### Screening sheets that contain oxygen by electron affinity

Candidates: 10 sheets that contain oxygen. Target electron affinity: 1.34 eV, within 0.10 eV. Method: r2SCAN+D3(BJ) in GPAW 26.7.0, one candidate at a time.

The band gap of every candidate is known from earlier calculations. It is listed below.

```
candidate          form  band gap (eV)
Hg4TeSO8   single layer           2.78
AsPO4          2 layers           4.76
AlHO2          3 layers           5.26
AlClO          2 layers           6.87
BiClO      single layer           3.18
Bi2BrClO2  single layer           2.98
Ge2CO2     single layer           2.26
SnO            4 layers           0.41
PbO            3 layers           2.64
As2O3          2 layers           4.19
```

Earlier results cover sheets that contain oxygen. In these, the electron affinity is mostly smaller where the band gap is larger. The search uses this as a guide. The opening candidate, AsPO4, yields 4.37 eV. The result exceeds the target. So the search moves to a larger band gap, picking AlClO (6.87 eV). The result is 1.36 eV. This is the crystal sought. The search ends after two runs.